For Cu (hcp), the aim is a mean nearest-neighbour distance of 2.5297 Å within 0.0003 Å. The thickness of a film with (0001) faces is varied, and each setting is calculated with EAM in LAMMPS. The calculations are restricted to the following settings: 4.1, 6.2, 8.3 and 10.3 Å.

Starting at 8.3 Å, we obtain 2.5306 Å. Because the value lies above the target and the direction is not yet known, we add a run at 4.1 Å. It yields 2.5138 Å. The values at 4.1 Å and 8.3 Å lie on opposite sides of the target, so 6.2 Å is chosen next. The result is 2.5298 Å. Since this matches the target of 2.5297 Å within the tolerance, no further runs are needed.